### A screen of crystals of three elements for a chosen Young's modulus

We search 12 crystals of three elements for one with a Young's modulus of 99.92 GPa, within 7.00 GPa, computing candidates one by one with SevenNet-0 in SevenNet 0.13.0.

The table below lists the volume per atom for each candidate, as known from earlier calculations.

```
candidate	structure	volume per atom (Å³)
Al2NiPd	P2_1/m	13.5
MnCdSe2	I-42d	27.8
TaNbC2	Imm2	11.7
ZnCd3Se4	P-43m	28.3
NbMnFe4	P6_3mc	12.4
MnCoSn2	Imm2	18.2
MgCoF4	Cmmm	11.8
Ta5NbC6	P-6	12.2
In4As3P	Amm2	28.7
ThZr2O6	P-31m	14.6
LiSbF4	R-3m	13.2
Co3NiPt	P3m1	13.0
```

Among crystals of three elements, a larger volume per atom has mostly gone with a lower Young's modulus in earlier results, and the search uses this as a guide.

1. The first candidate is In4As3P, with a Young's modulus of 49.45 GPa.
2. Too low. Moving to a smaller volume per atom, we try MnCdSe2 (27.8 Å³) and get 38.55 GPa.
3. This run on MnCdSe2 went the wrong way, showing that volume per atom is not the only factor. We continue the search. With the result too low, we turn to MnCoSn2, which has a smaller volume per atom (18.2 Å³). Result: 97.03 GPa.

This crystal is the one sought, so the search ends after three runs.